Goal: a maximum zone-centre phonon frequency without LO shift of 376.21 cm⁻¹, within 10.00 cm⁻¹. Candidates: 12 crystals of space group Pm-3m that contain oxygen. Method: MACE-MPA-0 in MACE 0.3.16, one candidate per run. The table below gives the bulk modulus for each candidate. The values come from earlier calculations.

| candidate | bulk modulus (GPa) |
|---|---|
| NbO | 246 |
| Sc4O | 74 |
| Lu3MgO | 81 |
| Sc3AlO | 91 |
| Ba3GeO | 41 |
| Ca3SnO | 61 |
| Eu3CdO4 | 96 |
| Ca3SiO | 56 |
| BaCa3O | 26 |
| Ba3GaO | 31 |
| Ti4O | 141 |
| Ba4Se3O | 42 |

Among crystals of space group Pm-3m that contain oxygen, earlier results link bulk modulus and maximum zone-centre phonon frequency without LO shift. A higher bulk modulus mostly means a higher maximum zone-centre phonon frequency without LO shift. We pick candidates on that basis. First candidate: Lu3MgO. Result: 279.89 cm⁻¹. Too low. Next is Eu3CdO4, whose bulk modulus is higher (96 GPa). The result is 269.71 cm⁻¹. The rule of thumb did not hold for Eu3CdO4. Its result moved away from the target. The bulk modulus is not all that counts. The search goes on. Since the value falls short of the target, we pick Ti4O, with a higher bulk modulus of 141 GPa. Its result is 381.13 cm⁻¹. This crystal fits. The search stops here.